Using G0W0@PBE in ABINIT 10.8.3, we calculate the minimum direct gap of GaP (zinc blende) at several settings of the biaxial strain in the (111) plane, looking for the one that gives 2.15 eV within 0.02 eV. Before these calculations, the crystal structures had been relaxed with a different method, PBE. Runs are available at -0.8, 0, +0.8 and +1.6 % and at no other settings.

Starting at 0 %, the calculation returns 2.33 eV.

The value is above the target, but a single run does not show the direction. A second run at +1.6 % gives 1.99 eV.

From a linear estimate through the last two runs we get about +0.85 %, so we run at the nearest available setting, +0.8 %. It gives 2.16 eV.

This lies within the tolerance, so we are done.